At what thickness of a hydrogen-capped film with (111) faces does the ionisation energy of Si (diamond) come to 4.79 eV, within a tolerance of 0.01 eV? Calculations with PBEsol in Quantum ESPRESSO are used to find out. Calculations for this entry are available only at 6.3, 9.4, 12.6 and 15.7 Å.

The search begins at 6.3 Å, where the result is 4.89 eV. Too high at the extreme setting, so the next run moves inward. At 12.6 Å the result is 4.74 eV.

The target lies between the results at 6.3 Å and 12.6 Å, so the next run is at 9.4 Å, between the two, and gives 4.79 eV. With this the result falls inside the tolerance, so no further runs are needed.